Which pressure gives HC2 (P2_1/c) a band gap of 2.96 eV, within 0.03 eV? This is found by calculation, with HSE06+D3 in VASP 6.6.1. No setting other than 0, 2, 4 and 6 GPa can be run.

A first run is made at 6 GPa. It gives 2.65 eV. Since the first run sat at the edge of the available settings and its value was too low, the remaining settings all lie on one side. Of these, 2 GPa is tried next and gives 2.94 eV. That is within the tolerance, so the search ends here.